# Search over biaxial strain in the (001) plane for the volume per atom of In2Ge2O7 (Fd-3m)

Which biaxial strain in the (001) plane brings the volume per atom of In2Ge2O7 (Fd-3m) to 10.684 Å³, within 0.030 Å³? PET-OMat-S calculations in UPET are made at several settings to find out. The available settings are limited to -2, -1, 0, +1 and +2 %.

The search starts at 0 %, which gives 10.963 Å³. It is known that stretching a crystal usually gives it more volume. The value so far being too high, −1 % was chosen next and gave 10.815 Å³. By a straight line through the two latest values, the target lies at about −1.9 %. At −2 %, the nearest setting, the result is 10.667 Å³. This meets the target of 10.684 Å³ within the tolerance, and the search stops after three runs.